Calculations with PET-MAD-S 1.6+D3(BJ) in UPET are used to identify the biaxial strain in the (0001) plane that brings the volume per atom of LiTaO3 (R3c) to 10.43 Å³, within 0.02 Å³. For this purpose, computations are limited to the values 0, +0.75, +1.5 and +2.25 %.

The first run, at 0 %, gives 10.34 Å³. It is known that stretching a crystal usually gives it more volume. As the value at this stage is too low, the search proceeds to +1.5 %, which gives 10.55 Å³. A straight line fitted to the last two values meets the target at approximately +0.64 %. The run at +0.75 %, the setting closest to this estimate, returns 10.44 Å³. This agrees with the target within the tolerance, so no further calculation is required.